## Search over biaxial strain in the (11-20) plane for a target mean nearest-neighbour distance in ZrWC (P3m1)

At what biaxial strain in the (11-20) plane does the mean nearest-neighbour distance of ZrWC (P3m1) come to 2.151 Å, within 0.002 Å? To answer this, we carried out CHGNet 0.3.0 calculations with the chgnet package. Runs could be performed only at -2.25, -1.5, -0.75 and 0 %.

Starting at 0 %, we obtain 2.185 Å. Our value is too high. We know that stretching a crystal usually moves its atoms apart, so the next setting to try is -0.75 %, and it yields 2.173 Å. A straight line through the last two runs reaches the target at about -2.13 %. The nearest available setting is -2.25 %, which gives 2.152 Å. This value is close enough to the target of 2.151 Å, and no further runs are needed.